At which biaxial strain in the (001) plane does the volume per atom of HgH4C4N2Cl2 (C2/m) reach 13.20 Å³, within 0.03 Å³? We answer this with PBE+D3(BJ) calculations in VASP. Settings available for runs: -1.6, -0.8, 0, +0.8 and +1.6 %. Intermediate values are not covered.

The search begins at +1.6 %, with a result of 13.48 Å³. So far the result is too high. It is known that stretching a crystal usually gives it more volume, so 0 % is the next setting to try. It gives 13.18 Å³. This is within the tolerance, so the search ends. The runs suggest, by interpolation, that exactly 13.20 Å³ lies at about +0.107 %.